Which strain along [0001] under uniaxial stress gives GaAlN2 (P3m1) a maximum zone-centre phonon frequency without LO shift of 750.67 cm⁻¹, to a tolerance of 1.00 cm⁻¹? Runs with PBEsol in VASP settle the question. The settings open to calculation are restricted to -1, 0, +1 and +2 %.

The search begins at +1 %, which gives 758.87 cm⁻¹. Since the result is too high and its trend with the setting is not yet known, a further run follows at -1 %, with 773.64 cm⁻¹. A linear estimate from the last two results places the target near +2.1 %. The closest setting that can be used is +2 %, which yields 750.33 cm⁻¹. That result lies within the tolerance, and the search is complete.